We have 12 crystals that contain strontium and want one with an elastic constant C12 of 38.89 GPa, give or take 4.00 GPa. The elastic constant C12 is obtained from MACE-MPA-0+D3(BJ) calculations in MACE, for one candidate after another. The formation energy of each candidate is known from earlier calculations and is listed below.

```json
[
  {"candidate": "Sr2ZrPbO6 (Fm-3m)", "formation energy (eV/atom)": -2.65},
  {"candidate": "Sr3SeO2 (P-3m1)", "formation energy (eV/atom)": -2.57},
  {"candidate": "SrCa2Te3 (P-3m1)", "formation energy (eV/atom)": -1.72},
  {"candidate": "SrCa2Se3 (P-3m1)", "formation energy (eV/atom)": -2.13},
  {"candidate": "SrCa2S3 (P-3m1)", "formation energy (eV/atom)": -2.32},
  {"candidate": "SrTi2PbO6 (Fm-3m)", "formation energy (eV/atom)": -2.95},
  {"candidate": "SrTi2B2O7 (R32)", "formation energy (eV/atom)": -2.81},
  {"candidate": "Sr2HfTiO6 (P4/mmm)", "formation energy (eV/atom)": -3.49},
  {"candidate": "BaSrSeO (P4/mmm)", "formation energy (eV/atom)": -2.21},
  {"candidate": "Sr3HfGeO7 (I4mm)", "formation energy (eV/atom)": -3.05},
  {"candidate": "Sr2SiO4 (I4/mmm)", "formation energy (eV/atom)": -3.10},
  {"candidate": "SrZrO3 (P4/mbm)", "formation energy (eV/atom)": -3.47}
]
```

Among crystals that contain strontium, a higher formation energy has mostly gone together with a lower elastic constant C12 in earlier results, and we use this to choose.

We start with SrCa2S3, whose elastic constant C12 comes out as 30.00 GPa.

The result lies below the target. We therefore move to Sr3SeO2, with a lower formation energy of -2.57 eV/atom, and obtain 40.79 GPa.

So this crystal is the answer, matching 38.89 GPa closely enough.